Target: a density of 2.41 g/cm³ for TiO2 (P6_3/mmc), within 0.05 g/cm³. Calculations with PBEsol in Quantum ESPRESSO 7.5 search over share of Ti replaced by Sn. The search is limited to runs at 0, 25, 50, 75 and 100 %.

Starting at 0 % gives 1.83 g/cm³.

The first run used the extreme setting and gave a value that is too low, so only settings on one side remain. The next is 50 %, which gives 2.40 g/cm³. That is close enough to 2.41 g/cm³, within tolerance, so no further run is made.